The aim is to find which of 15 crystals of four elements has a maximum zone-centre phonon frequency without LO shift of 383.09 cm⁻¹, within 20.00 cm⁻¹, calculating one candidate at a time with PET-OMAD-S in UPET 0.3.1. The mean atomic mass is already known for each candidate and is listed below.

```
candidate	structure	mean atomic mass (u)
Cd5TeSe2S2	Imm2	91.17
Zr2TiMoSi8	Amm2	45.91
Ta2NbPO10	Pm	46.13
SrHfCu8Ge2	Cmmm	76.64
ScGaInN3	Imm2	45.25
YSc2Al2N5	R3m	30.28
CdSnAsN	R3m	80.01
WMoSi2Ge2	Cmmm	80.20
Cs2GeCS	P-6m2	76.50
AlIn2Sb2As	I-4m2	95.84
Al3CuPtIr	Pmmm	88.63
Sc6CdB2Sb	P4/mmm	52.55
ZrHfRe2Si2	Amm2	116.38
AlBPN	R3m	20.69
YAl2GaN4	C2/m	33.58
```

Guiding the choice is a rule from earlier results for crystals of four elements: as mean atomic mass rises, maximum zone-centre phonon frequency without LO shift mostly falls.

A first calculation on YSc2Al2N5 yields 705.87 cm⁻¹. Since the result is above the target, Cs2GeCS is chosen next for its higher mean atomic mass of 76.50 u. Its result is 546.02 cm⁻¹. Since the result is too high, AlIn2Sb2As is chosen next for its higher mean atomic mass of 95.84 u, and it gives 314.67 cm⁻¹. Joining the last two results by a straight line gives a mean atomic mass of about 90.12 u. Cd5TeSe2S2, with 91.17 u, is nearest among those left and yields 271.62 cm⁻¹. The result for Cd5TeSe2S2 moved away from the target, against the rule of thumb, so mean atomic mass is not all that counts. The search goes on. Since the result is too low, CdSnAsN is chosen next for its lower mean atomic mass of 80.01 u, and it gives 404.99 cm⁻¹. From the last two results, a straight line points to a mean atomic mass of about 81.84 u. Closest to that is WMoSi2Ge2, with 80.20 u, which gives 375.13 cm⁻¹. Here the result is within the tolerance around the target 383.09 cm⁻¹, so this is the crystal sought.